## Control of the density of Cs2BaPbCl6 (P4/mmm) by way of the pressure

This search looks for the pressure at which the density of Cs2BaPbCl6 (P4/mmm) equals 3.86 g/cm³, with a tolerance of 0.04 g/cm³. The calculations are done with MACE-MPA-0 in MACE 0.3.16. Calculations are available only at 0, 2, 4 and 6 GPa.

Run one is made at 0 GPa and gives 3.32 g/cm³. The current result is too low, and pressure raises the density. This points to 4 GPa as the next setting. The run there gives 3.84 g/cm³. The search ends here, after two runs. The result is within the tolerance.